At which share of S replaced by Se does the lattice parameter a of PbSnS2 (single layer) reach 4.296 Å, within 0.009 Å? Calculations with PET-MAD-S 1.6 in UPET 0.3.1 answer this. Only the values 0, 25, 50, 75 and 100 % can be sampled in the calculations.

The starting point is 75 %. It gives 4.312 Å. This is too high. One run does not show which way to go, so a second run is made at 100 %. It gives 4.346 Å. The last step went the wrong way. The next run is at 25 %, on the other side, and gives 4.224 Å. The target lies between the results at 25 % and 75 %. The next run is at 50 %, between the two. It gives 4.267 Å. No setting meets the target. The settings 50 % and 75 % are neighbours, and the target of 4.296 Å lies between their results. Neither result is within the tolerance. The closest is 75 %, with 4.312 Å. A straight line between the two results reaches the target at about 66 %.